**Looking through crystals that contain indium for a set value of bulk modulus**

We have 11 crystals that contain indium and want the one whose bulk modulus is 52.36 GPa, give or take 6.00 GPa. Using MACE-MPA-0+D3(BJ) in MACE, we compute the bulk modulus candidate by candidate.

The table lists the volume per atom of each candidate, as known from earlier calculations.

```json
[
  {"candidate": "AlIn7Te2Se3S3 (P3m1)", "volume per atom (Å³)": 29.349},
  {"candidate": "Ga9In3Te2SeS9 (P31m)", "volume per atom (Å³)": 24.900},
  {"candidate": "AlIn2Se3 (P1)", "volume per atom (Å³)": 28.544},
  {"candidate": "AlIn2Si3C3N3 (P31m)", "volume per atom (Å³)": 11.725},
  {"candidate": "Ga5InTe5Se (Cm)", "volume per atom (Å³)": 29.379},
  {"candidate": "Al2Ga3InAs6 (C222)", "volume per atom (Å³)": 23.758},
  {"candidate": "AlGaIn2Se6 (Cm)", "volume per atom (Å³)": 24.268},
  {"candidate": "La4ScIn3O12 (P-1)", "volume per atom (Å³)": 13.916},
  {"candidate": "ScAl2InS6 (Cm)", "volume per atom (Å³)": 20.415},
  {"candidate": "GaIn3S4 (P3m1)", "volume per atom (Å³)": 25.846},
  {"candidate": "ScAl2InN4 (Pmmm)", "volume per atom (Å³)": 10.338}
]
```

Among crystals that contain indium, a larger volume per atom mostly goes with a lower bulk modulus, according to earlier results. That helps us pick the next candidate. We begin with ScAl2InS6, which gives 61.20 GPa. That is too high, so next we take a crystal with a larger volume per atom: Al2Ga3InAs6, whose volume per atom is 23.758 Å³. It gives 72.64 GPa. This goes against the rule of thumb: Al2Ga3InAs6 takes us further from the target. The volume per atom is only part of the story, so we keep looking. Since the result is above the target, we pick GaIn3S4, with a larger volume per atom of 25.846 Å³. Result: 32.59 GPa. By a linear estimate, the target should sit at a volume per atom near 24.815 Å³. So we try Ga9In3Te2SeS9, whose volume per atom of 24.900 Å³ is closest, and obtain 31.96 GPa. The result for Ga9In3Te2SeS9 moved away from the target, against the rule of thumb, so the volume per atom is not all that counts. We carry on with the search. Since the result is below the target, we pick AlGaIn2Se6, with a smaller volume per atom of 24.268 Å³. Result: 51.17 GPa. At 51.17 GPa, AlGaIn2Se6 reaches the target. The search needed five runs.